### Crystals of space group P1: finding a crystal by its minimum direct gap

We have 13 crystals of space group P1. We want one whose minimum direct gap is 1.588 eV, give or take 0.080 eV. Candidates are calculated one by one with PBE in VASP 6.6.1. We start from known values. Earlier calculations give the mean nearest-neighbour distance listed here for each candidate.

```
candidate	mean nearest-neighbour distance (Å)
Li2Ga2SiGe3O12	1.7744
Mg4SiGe3N8	1.8903
Zn2CdSnO4	2.0556
Li2In2SiGe3O12	1.7931
TaNbAl2N4O2	1.8366
Al3Ga3AsP5	2.3887
Al5GaSb2As4	2.5159
Sc2AlIn3N6	2.0366
Mg4HfSi2SnN8	1.9157
Si5Ge7N16	1.7695
Li2Al2SiGe3O12	1.7645
Zr2N2O	2.0907
Si2GeSn3O12	1.7538
```

Earlier results for crystals of space group P1 show a pattern. Those with a larger mean nearest-neighbour distance mostly have a smaller minimum direct gap. This guides our choice.

1. The first candidate is Zr2N2O. Its minimum direct gap comes out at 1.960 eV.
2. The result is above the target. We move to Al3Ga3AsP5, with a larger mean nearest-neighbour distance of 2.3887 Å. Its result is 1.633 eV.

So this crystal is the one sought. We stop here.